**Finding the biaxial strain in the (0001) plane at which Si3GeC4 (P3m1) reaches a target density**

Target: a density of 3.85 g/cm³ ± 0.01 g/cm³ for Si3GeC4 (P3m1). Runs with PET-MAD-S 1.6 in UPET vary the biaxial strain in the (0001) plane until the target is met. Runs are possible only at -0.75, 0, +0.75 and +1.5 %.

Starting at 0 %, the calculation returns 3.96 g/cm³. The value so far is too high. Since stretching a crystal usually lowers its density, the next run uses +1.5 %. It gives 3.85 g/cm³. This lies within the tolerance, so the search ends after two runs.